This section looks for one among 13 films with (001) faces with an electron affinity of 3.172 eV, within 0.100 eV. Candidates are calculated one at a time with r2SCAN in GPAW 26.7.0. The structures used here come from an earlier relaxation with PBE. Below, the band gap of each candidate is given. All values stem from earlier calculations.

```
candidate,crystal structure,film,band gap (eV)
ScN(001),rock salt,4.5 Å,0.91
GeSn(001),Pmma,"6.3 Å, H-capped",0.83
CdSe2(001),Pa-3,13.5 Å,1.00
BiS2(001),C2/m,22.0 Å,1.43
Si(001),diamond,"17.8 Å, H-capped",1.12
HfCdO3(001),C2/m,7.1 Å,3.21
Hg(001),–,"8 Å, Hg at the surface",1.49
TiO2(001),P4_2/mnm,5.9 Å,3.10
MgCdS2(001),–,"10 Å, Cd at the surface",0.75
Rb5H4Cl(001),I4/mmm,6.2 Å,3.37
GeO2(001),P4_12_12,11.0 Å,2.56
CsGaS2(001),C2/c,16.6 Å,3.10
MgZnS2(001),–,"10 Å, Zn at the surface",0.75
```

The choice is guided by earlier results. For films with (001) faces, those with a larger band gap mostly show a smaller electron affinity. First, Rb5H4Cl(001) is calculated. The result is 0.395 eV. The value is too low. So the search moves to a smaller band gap. The next candidate is CdSe2(001) (1.00 eV), which gives 4.241 eV. A straight line through the last two results puts the target at a band gap of about 1.66 eV. Of the candidates left, Hg(001) comes nearest, at 1.49 eV. It gives 3.947 eV. By a linear estimate, the target needs a band gap of about 2.78 eV. Among the remaining crystals, GeO2(001) is closest (2.56 eV). It gives 5.938 eV. For GeO2(001), the value moved away from the target, against the rule. The band gap alone does not decide the result. The search continues. The next candidate, HfCdO3(001), has a larger band gap of 3.21 eV, since the last result was too high. It gives 3.238 eV. This crystal fits. Five runs were made in all.